To find a crystal among 10 point defects in crystals that contain gallium whose maximum gap near the Fermi level equals 0.21 eV within 0.05 eV, we calculated the maximum gap near the Fermi level candidate by candidate using PBEsol in VASP. Values of the change in volume per atom for all candidates are available from earlier calculations and are listed below.

```json
[
  {"candidate": "Ga2InBP4", "crystal structure": "Pmm2", "defect": "12.5% Zn", "change in volume (%)": -0.5},
  {"candidate": "GaN", "crystal structure": "wurtzite", "defect": "S-doped, cell of 36 atoms", "change in volume (%)": 4.4},
  {"candidate": "Li3Al2GaO6", "crystal structure": "C2/m", "defect": "Cd-doped, cell of 36 atoms", "change in volume (%)": 4.4},
  {"candidate": "Ga2InAs2P", "crystal structure": "Imm2", "defect": "Si-doped, cell of 30 atoms", "change in volume (%)": 0.5},
  {"candidate": "Al3Ga2P5", "crystal structure": "Imm2", "defect": "Zn-doped, cell of 30 atoms", "change in volume (%)": -0.3},
  {"candidate": "Al2GaP3", "crystal structure": "C222", "defect": "Sn-doped, cell of 24 atoms", "change in volume (%)": 1.8},
  {"candidate": "GaIn2P3", "crystal structure": "P3m1", "defect": "Zn-doped, cell of 24 atoms", "change in volume (%)": -2.5},
  {"candidate": "AlGa5N6", "crystal structure": "R3", "defect": "As-doped, cell of 48 atoms", "change in volume (%)": 3.2},
  {"candidate": "GaAlP2", "crystal structure": "P-4m2", "defect": "Zn-doped, cell of 32 atoms", "change in volume (%)": -0.2},
  {"candidate": "AlGa2P3", "crystal structure": "I-4m2", "defect": "25% Mg", "change in volume (%)": 3.1}
]
```

The choice of candidates was guided by earlier results for point defects in crystals that contain gallium, in which a larger change in volume per atom mostly goes together with a larger maximum gap near the Fermi level.

We began with Zn-doped GaAlP2, for which the calculation yields 1.43 eV.

The value exceeds the target, and we therefore selected Ga2InBP4 with 12.5% Zn, whose change in volume per atom of -0.5 % is smaller. Its calculation gives 0.21 eV.

With agreement within the tolerance, this crystal is the one sought, found after two runs.